The transverse speed of sound of CaSeO3 (Pnma) is to be brought to 2.895 km/s, within 0.010 km/s, by choosing the share of Se replaced by S. The calculations use MACE 0.3.16 with MACE-MPA-0. Calculations can be done at 25, 50, 75 and 100 % and at no other setting.

A first calculation at 25 % yields 2.847 km/s.
A value that is too low at the outermost setting leaves a single direction open. The search therefore continues with 75 % and obtains 2.995 km/s.
A linear estimate from the last two runs puts the target at about 41 %. The nearest available setting, 50 %, gives 2.893 km/s.
The search ends here, after three runs: 50 % gives 2.893 km/s, close enough to 2.895 km/s.